This section searches 10 crystals that contain niobium for a volume per atom of 10.651 Å³, with a tolerance of 0.300 Å³. The volume per atom of each candidate is computed in turn with VASP at the PBE level.

For all candidates the mean atomic mass is known in advance. The values are:

| candidate | structure | mean atomic mass (u) |
|---|---|---|
| K2NbBiO6 | Fm-3m | 47.6 |
| Ta2NbSi6 | C222 | 69.3 |
| TaNb2Si9C12 | P31m | 31.8 |
| NbMnAs5 | Pnma | 74.6 |
| TaNbCo6 | P-6m2 | 78.4 |
| NbBiO4 | P2/c | 61.0 |
| Nb2CdSe6 | P4_2/mnm | 85.8 |
| TiNb3Ni12 | Pmm2 | 64.4 |
| ZrNbO4 | Pc | 41.4 |
| Li2NbV3O8 | R-3m | 27.7 |

The choice was guided by earlier results for crystals that contain niobium, in which a higher mean atomic mass mostly comes with a larger volume per atom.

The search begins with Nb2CdSe6, which gives 26.098 Å³. The value exceeds the target. Next is Li2NbV3O8, whose mean atomic mass is lower, at 27.7 u. The result is 10.663 Å³. This crystal is therefore the one that was looked for.